**Search over share of P replaced by As for a chosen lattice parameter a of Mg2PBr (P-6m2)**

Search over share of P replaced by As for Mg2PBr (P-6m2): the lattice parameter a should come to 4.682 Å within 0.004 Å. Calculations: TPSS, VASP 6.6.1. The available settings are 0, 33.3, 66.7 and 100 %, and no runs can be made at other values.

Starting at 0 %, the result is 4.623 Å. With the first run at one end of the range and its value too low, there is only one direction left to search. 66.7 % comes next and yields 4.682 Å. This is within the tolerance, so the search ends.